We are looking for a crystal among 17 crystals of space group Amm2 with an effective hole mass of 1.63 mₑ, give or take 0.06 mₑ. Each candidate is calculated in turn with PBE in GPAW. These calculations start from structures that had already been relaxed with PBEsol.

From previous calculations, we already know the band gap of every candidate. They are listed below.

```
candidate     band gap (eV)
Si3SnC4                0.85
Cs2BaSnBr5Cl           1.93
AlGa3P4                1.59
Cs2CdSnBr5Cl           0.53
Ga4AsP3                1.39
In4AsP3                0.36
Na4CrSO8               2.76
Hf3SnO8                3.08
SrCaTi2O6              2.14
Al2B2AsP3              0.47
MgZnH3F                1.68
AlIn3P4                1.14
VPb2BiO6               1.22
MgCdH3F                1.96
BaHf2PbO6              3.72
AlGa2InP4              1.18
Mg4H7F                 3.92
```

Earlier results for crystals of space group Amm2 show that those with a larger band gap mostly have a larger effective hole mass. We use that to pick the next candidate. Starting with Hf3SnO8, we get 1.49 mₑ. That is too low. The next candidate, BaHf2PbO6, has a larger band gap (3.72 eV) and gives 1.62 mₑ. The result falls inside the tolerance, so this crystal is the one we were after.